This entry records the search for the biaxial strain in the (010) plane at which the minimum direct gap of FeRuS4 (P2/m) reaches 0.96 eV, within 0.01 eV. Each run is a PBEsol calculation performed in ABINIT 10.8.3. Calculations are available only at the following settings: 0, +0.5, +1 and +1.5 %.

At 0 %, the initial calculation yields 1.02 eV.

At the extreme setting used first, the value was too high. This leaves only the settings on one side to be tried. The run at +0.5 % gives 0.96 eV.

This lies within the tolerance around the target of 0.96 eV, and the search ends after two runs.